Problem: at which biaxial strain in the (001) plane does the density of ZrNb2N3 (Immm) reach 7.883 g/cm³, to within 0.010 g/cm³? This is answered by calculations with PET-MAD-S 1.6 in UPET. Only -2, -1, 0, +1 and +2 % may be used as settings for the runs.

We start at 0 % and obtain 7.801 g/cm³. At present the value is too low. It is known that stretching a crystal usually lowers its density, so the search moves to -2 %. This gives 7.960 g/cm³. A linear estimate from the last two runs puts the target near -1.0 %. We take the closest setting, -1 %, and obtain 7.878 g/cm³. The result agrees with the target of 7.883 g/cm³ within the tolerance, so no further runs are needed.